## Search over share of As replaced by P for a target band gap in AlAsO4 (P3_121)

We asked at which share of As replaced by P the band gap of AlAsO4 (P3_121) reaches 4.11 eV, to within 0.08 eV, and answered this with PBE calculations in VASP. The setting can take only the values 0, 33.3, 66.7 and 100 %, and no other values were available for the calculations.

A first run at 0 % gives 3.87 eV.

Because the first run was made at an extreme setting and its value came out too low, the search can move in one direction only. With 33.3 %, the result is 4.07 eV.

The result falls within the tolerance, which completes the search after two runs.